Step by step: setting the density of TiSi (Pnma) with the biaxial strain in the (100) plane

For TiSi (Pnma), we want to find the biaxial strain in the (100) plane at which the density comes to 4.295 g/cm³, within 0.006 g/cm³. We answer this with calculations using PET-MAD-S 1.6 in UPET. To answer this, we work with a short list of settings: -0.8, 0, +0.8 and +1.6 %. No other settings can be used for the runs.

The search starts at 0 %, where the result is 4.254 g/cm³. The value so far is too low. We know that stretching a crystal usually lowers its density, so the next setting should lie on the side this points to. We try -0.8 %, which gives 4.295 g/cm³. That result lies within the tolerance, and we can stop here. The search took two runs.